At which share of Sb replaced by As does the mean nearest-neighbour distance of NbFeSb (half-Heusler) come to 2.455 Å, within 0.005 Å? Calculations with PBEsol, run in Quantum ESPRESSO 7.5, are used to settle this. No runs can be made between the listed settings, which are 0, 25, 50, 75 and 100 %.

Starting at 50 %, the workflow obtains 2.490 Å. This is too high, and a single run does not show which way the setting should move, so a second run follows at 25 %. It gives 2.510 Å. The linear estimate from the last two runs is about 94 %. Taking the nearest available setting, 100 %, the calculation gives 2.441 Å. Drawing a straight line through the two most recent results puts the target near 85 %, so the next run uses the closest available setting, 75 %, and obtains 2.457 Å. This meets the target within the allowed tolerance, and the search ends with four runs in total.

Each run mentioned above appears in the table below, listed in the order of execution.

```
share replaced (%)  mean nearest-neighbour distance (Å)
50                                                2.490
25                                                2.510
100                                               2.441
75                                                2.457
```